Target: a density of 5.12 g/cm³ (within 0.01 g/cm³) for In3AsP2 (I-4m2). The biaxial strain in the (100) plane is varied and each setting is calculated with PBEsol in the unnamed code. Calculations are available only at -1.6, -0.8, 0, +0.8 and +1.6 %.

At -1.6 %, the starting point, the result is 5.17 g/cm³.

The value so far is too high. Since stretching a crystal usually lowers its density, the next run uses 0 %, which gives 5.07 g/cm³.

A straight line through the last two runs reaches the target at about -0.80 %. The nearest available setting, -0.8 %, gives 5.12 g/cm³.

The result meets the target of 5.12 g/cm³ within the tolerance. The search is complete.